Which of 11 crystals that contain arsenic has a Debye temperature of 157.61 K, within 10.00 K? The Debye temperature is calculated with SevenNet-l3i5 in SevenNet, one candidate at a time.

The known mean atomic mass of the candidates is as follows.

```
candidate            mean atomic mass (u)
Al3AsP2 (P3m1)                       36.3
AlGa2As3 (I-4m2)                     65.2
In3SbAs2 (P3m1)                     102.7
Al5AsP4 (R3m)                        33.4
B3AsO6 (C2)                          20.3
TaNb3Sb2As2 (Pmm2)                  106.6
MgBePb2As4 (I-4)                     93.4
Al3AgAs2Se2 (P-4m2)                  62.1
Ga4In2As5P (Cm)                      76.2
Al5InSb2As4 (C222)                   66.1
AlInBiAs (R3m)                      106.4
```

Since earlier results for crystals that contain arsenic mostly pair a higher mean atomic mass with a lower Debye temperature, the candidates are chosen accordingly.

Starting with Al5InSb2As4, the result is 271.98 K. This lies above the target. With its higher mean atomic mass of 93.4 u, MgBePb2As4 is calculated next and gives 162.14 K. With a result inside the tolerance, this is the crystal sought, found after two runs.